Picking one of the films with (10-11) faces by its surface energy

Here we search 11 films with (10-11) faces for a surface energy of 1.882 J/m². The tolerance is 0.080 J/m². We calculate one candidate after the other with PBEsol in GPAW. First, the mean nearest-neighbour distance of every candidate. Earlier calculations give these values:

| candidate | crystal structure | film | mean nearest-neighbour distance (Å) |
|---|---|---|---|
| HfCu2P2(10-11) | P-3m1 | 8.6 Å | 2.325 |
| BaGe3(10-11) | P6_3/mmc | 3.8 Å | 2.717 |
| SiC2(10-11) | P-3m1 | 11.9 Å | 1.619 |
| ScB2(10-11) | P6/mmm | 10.7 Å | 1.982 |
| MgGeO3(10-11) | R-3 | 8.2 Å | 1.867 |
| AlCoO3(10-11) | R-3 | 7.9 Å | 1.816 |
| BaCd2Sb2(10-11) | P-3m1 | 7.3 Å | 2.910 |
| Ta2NbC3(10-11) | P-62m | 10.0 Å | 2.077 |
| Te(10-11) | P3_121 | 5.3 Å | 2.697 |
| La2O3(10-11) | P-3m1 | 8.9 Å | 2.278 |
| Y2C(10-11) | R-3m | 9.1 Å | 2.370 |

Among films with (10-11) faces, a larger mean nearest-neighbour distance mostly goes with a lower surface energy, according to earlier results. That helps us pick the next candidate.

We begin with Ta2NbC3(10-11) and get 2.429 J/m². Too high. The next candidate should have a larger mean nearest-neighbour distance. We choose HfCu2P2(10-11), whose mean nearest-neighbour distance is 2.325 Å, and get 1.841 J/m². So the search ends here, after two runs. This is the crystal we wanted.